You wanted to know which of the 10 crystals that contain carbon has a minimum direct gap of 2.8 eV, within 0.1 eV. Since the minimum direct gap has to be calculated for one candidate at a time, I ran them one after another with r2SCAN in the unnamed code.

Each candidate's mean nearest-neighbour distance was already available from earlier calculations, and the table below lists them.

```
candidate       mean nearest-neighbour distance (Å)
ZrC (R3m)                                    2.1898
Si7SnC8 (R3m)                                1.8928
Si7PbC8 (P3m1)                               1.8979
SiC2N4 (Pn-3m)                               1.2680
CoCO3 (R-3c)                                 1.4485
BeCN2 (I-42d)                                1.5405
MgC2 (C2/m)                                  1.5703
GeSnC6 (P-42m)                               1.7685
GeC7 (P-43m)                                 1.6492
YInCO (P6_3mc)                               2.2239
```

Earlier results for crystals that contain carbon show that those with a larger mean nearest-neighbour distance mostly have a smaller minimum direct gap, and I used this to guide the choice.

The search began with SiC2N4, at 4.8 eV. That is too high, so next I took a crystal with a larger mean nearest-neighbour distance: GeC7, whose mean nearest-neighbour distance is 1.6492 Å. It gave 2.8 eV. This is therefore the crystal the search was meant to find, reached after two runs.